We want the biaxial strain in the (0001) plane that brings the volume per atom of SiGe6Sn3 (R3m) to 26.138 Å³. A deviation of up to 0.040 Å³ is accepted. The runs use PBEsol, in VASP 6.6.1. Only a fixed set of settings is allowed: -1, -0.5, 0, +0.5 and +1 %.

Run one, at 0 %, returns 25.956 Å³. So far the value is too low. Since stretching a crystal usually gives it more volume, the search moves to +0.5 %. The result is 26.157 Å³.

The result falls within the tolerance. No further runs are needed. For a more precise answer, interpolate between the runs. Exactly 26.138 Å³ corresponds to about +0.453 %.